r2SCAN50 calculations in VASP 6.6.1 are used to identify, among 9 crystals of two elements, a crystal whose band gap equals 4.8 eV within 0.2 eV. One candidate is calculated at a time. The candidates are listed below together with their known mean atomic masses.

| candidate | mean atomic mass (u) |
|---|---|
| CdS (wurtzite) | 72.23 |
| CaSe (rock salt) | 59.52 |
| KBr (rock salt) | 59.50 |
| CaS (rock salt) | 36.07 |
| NaCl (rock salt) | 29.22 |
| PbS (rock salt) | 119.63 |
| PbTe (rock salt) | 167.40 |
| CdTe (zinc blende) | 120.00 |
| NaI (zinc blende) | 74.95 |

The choice of candidates is guided by earlier results for crystals of two elements, in which those with a higher mean atomic mass mostly show a smaller band gap.

1. The search begins with PbTe, for which a band gap of 2.9 eV is calculated.
2. The result lies below the target, and the next candidate is therefore CdTe, whose mean atomic mass is lower at 120.00 u. A value of 3.8 eV is obtained.
3. Taking a straight line through the preceding two results, a mean atomic mass near 67.33 u is predicted. Among the remaining crystals, CdS (72.23 u) is nearest and yields 4.8 eV.

This crystal is therefore the one sought, and the search was ended after three runs.